This section looks for a mean nearest-neighbour distance of 2.04 Å, within 0.02 Å, among 13 crystals of four elements. We compute the mean nearest-neighbour distance of each candidate separately, with PBE in the unnamed code. For all candidates, the mean atomic mass is known in advance. It is given below.

| candidate | structure | mean atomic mass (u) |
|---|---|---|
| HfTi4Al2N7 | R3m | 37.28 |
| Sr2HfNbO6 | P4/mmm | 54.26 |
| La2ScAlO6 | P4/mmm | 44.58 |
| MgSn4Te4Se | I4mm | 108.85 |
| Y2Sc3GaN6 | C2/m | 38.87 |
| FeCuPt2F12 | P-1 | 46.10 |
| TaNb3As2P2 | Cm | 83.93 |
| Al2In2As3P | Fmm2 | 67.42 |
| TiVCr4C4 | C2/m | 35.48 |
| SrLi2Nb2O7 | I4/mmm | 33.28 |
| Sn2Pb2N3F3 | Pmmm | 75.08 |
| NaCa2Ta3O10 | P4/mmm | 50.37 |
| ZrSn2Pb3O9 | P-3m1 | 72.95 |

In earlier results for crystals of four elements, the mean atomic mass and the mean nearest-neighbour distance mostly rise together. A higher mean atomic mass thus points to a larger mean nearest-neighbour distance. This guides the choice.

1. We start with TaNb3As2P2. The calculated mean nearest-neighbour distance is 2.56 Å.
2. This is too high. So a crystal with a lower mean atomic mass is next: La2ScAlO6, with a mean atomic mass of 44.58 u. It gives 2.09 Å.
3. By a straight line through the last two results, the target needs a mean atomic mass of about 40.39 u. We pick Y2Sc3GaN6, whose mean atomic mass of 38.87 u is closest. It gives 2.25 Å.
4. This result goes the wrong way. By the rule of thumb, Y2Sc3GaN6 should have come closer. Clearly the mean atomic mass is not the only factor. The search continues. Since the result is too high, SrLi2Nb2O7 comes next. Its mean atomic mass of 33.28 u is lower. The calculation gives 2.05 Å.

This meets the target of 2.04 Å, so the search ends here.